### Screening of crystals of space group Pm-3m for a target volume per atom

A search is made among 10 crystals of space group Pm-3m for a volume per atom of 9.3 Å³, within 1.0 Å³. One candidate at a time is calculated, with PBE in the unnamed code.

For guidance, the already known mean atomic mass of every candidate is tabulated below.

| candidate | mean atomic mass (u) |
|---|---|
| Zr3B5 | 40.97 |
| Cu3AuH3 | 55.80 |
| Rb4As | 83.36 |
| Li3OF | 11.16 |
| LiSc4 | 37.35 |
| AlH4 | 6.20 |
| Hf3TiN4 | 79.92 |
| ZnBe3Se4 | 51.04 |
| Ba3PdOs | 141.73 |
| AlFe4 | 50.07 |

Previous results for crystals of space group Pm-3m indicate that a higher mean atomic mass mostly comes with a larger volume per atom. Candidates were chosen with this in mind.

ZnBe3Se4 is calculated first. Its volume per atom comes out as 16.5 Å³. Above target, so the next candidate has a lower mean atomic mass: LiSc4 at 37.35 u, giving 28.6 Å³. The result for LiSc4 moved away from the target, against the rule of thumb. So the mean atomic mass is not all that counts. The search continues. Since the last value exceeds the target, a candidate with a lower mean atomic mass is chosen. AlH4 (6.20 u) gives 7.8 Å³. A straight line through the last two points meets the target at a mean atomic mass of about 8.45 u. Li3OF is taken as nearest, at 11.16 u, and gives 10.0 Å³. The crystal sought has been found.